Which of 10 crystals of the CdI2 type has a density of 5.987 g/cm³, within 0.200 g/cm³? The density is calculated with rev-vdW-DF2 in VASP, one candidate at a time. Each candidate's mean atomic mass is known beforehand and shown in the table below.

| candidate | mean atomic mass (u) |
|---|---|
| FeI2 | 103 |
| PtS2 | 86 |
| PdTe2 | 121 |
| ZrSe2 | 83 |
| PtTe2 | 150 |
| TaS2 | 82 |
| HfTe2 | 145 |
| TaSe2 | 113 |
| SnS2 | 61 |
| ZrS2 | 52 |

Among crystals of the CdI2 type, a higher mean atomic mass has mostly gone with a higher density in earlier results. The search uses this as a guide.

For the first candidate, PtS2, the result is 7.909 g/cm³. ZrS2 follows, as its mean atomic mass of 52 u is lower and the last result was too high. The result is 3.833 g/cm³. Drawing a straight line through the last two results points to a mean atomic mass of about 70 u. SnS2, with 61 u, is nearest among those left and gives 4.373 g/cm³. The last two results, joined by a straight line, suggest a mean atomic mass near 88 u. Next is ZrSe2 (83 u), the closest remaining, with 5.477 g/cm³. Across four runs, the search did not find the wanted crystal. Going by the results and the guiding rule, its mean atomic mass ought to be between 83 u and 86 u. None of the untried candidates is in that range. The closest result came from ZrSe2, at 5.477 g/cm³.